At which share of Na replaced by Rb does NaBr (rock salt) reach a lattice parameter a of 6.569 Å, within 0.040 Å? PBEsol calculations in Quantum ESPRESSO answer this. Runs are possible only at 0, 25, 50, 75 and 100 %.

A first run at 25 % yields 6.264 Å. This is too low. To find the direction, a second run at 0 % gives 5.934 Å. Drawing a straight line through the last two results gives roughly 48 %. The closest setting, 50 %, yields 6.503 Å. Going on in the same direction, the run at 75 % gives 6.689 Å. Result: no setting found. 6.569 Å falls between the values for 50 % and 75 %. Closest: 50 % (6.503 Å). Straight-line estimate: about 59 %.